Selecting from crystals that contain scandium by band gap

The task is to find, among 16 crystals that contain scandium, a crystal whose band gap is 0.443 eV to within 0.100 eV. Candidates are computed one by one with PBEsol in Quantum ESPRESSO 7.5.

For reference, the table below lists the mean nearest-neighbour distance of every candidate, taken from earlier calculations.

```json
[
  {"candidate": "ScBSb2 (P3m1)", "mean nearest-neighbour distance (Å)": 2.3973},
  {"candidate": "YScO3 (cubic perovskite)", "mean nearest-neighbour distance (Å)": 2.1482},
  {"candidate": "Sc4Bi3Sb (Pm-3m)", "mean nearest-neighbour distance (Å)": 2.9535},
  {"candidate": "Sc3Si2N3O4 (I-4m2)", "mean nearest-neighbour distance (Å)": 1.9085},
  {"candidate": "MgSc2Se4 (spinel)", "mean nearest-neighbour distance (Å)": 2.5909},
  {"candidate": "KScTi2O6 (I-42m)", "mean nearest-neighbour distance (Å)": 2.0356},
  {"candidate": "YScAl2As4 (R-3m)", "mean nearest-neighbour distance (Å)": 2.6696},
  {"candidate": "Na2ScInF6 (Fm-3m)", "mean nearest-neighbour distance (Å)": 2.2832},
  {"candidate": "CaLaScO4 (I4mm)", "mean nearest-neighbour distance (Å)": 2.0200},
  {"candidate": "ScInAg2O4 (P-3m1)", "mean nearest-neighbour distance (Å)": 2.0784},
  {"candidate": "Sc2GaInN4 (I4/mmm)", "mean nearest-neighbour distance (Å)": 2.1833},
  {"candidate": "MgSc4CdSe8 (F-43m)", "mean nearest-neighbour distance (Å)": 2.6115},
  {"candidate": "ScBN2 (Amm2)", "mean nearest-neighbour distance (Å)": 1.5953},
  {"candidate": "ScGaN2 (Fd-3m)", "mean nearest-neighbour distance (Å)": 2.1610},
  {"candidate": "ScAlO3 (I4/mcm)", "mean nearest-neighbour distance (Å)": 1.9084},
  {"candidate": "Sc4BiSb3 (Pm-3m)", "mean nearest-neighbour distance (Å)": 2.9190}
]
```

For crystals that contain scandium, previous results suggest that the band gap is mostly smaller where the mean nearest-neighbour distance is larger. The choice is guided by this. We calculate Sc4Bi3Sb first and obtain 0.000 eV. The result lies below the target. We therefore move to YScAl2As4, with a smaller mean nearest-neighbour distance of 2.6696 Å, and obtain 0.000 eV. Since this falls short, we choose a candidate with a smaller mean nearest-neighbour distance, namely MgSc2Se4 (2.5909 Å). Its result is 1.000 eV. The value exceeds the target, so we turn to a crystal with a larger mean nearest-neighbour distance. For MgSc4CdSe8, at 2.6115 Å, the result is 0.626 eV. The search ends without a match. On the results so far and the rule guiding the search, the crystal sought should have a mean nearest-neighbour distance between 2.6115 Å and 2.6696 Å, yet none of the untried candidates falls in that range. The closest result was that of MgSc4CdSe8, at 0.626 eV.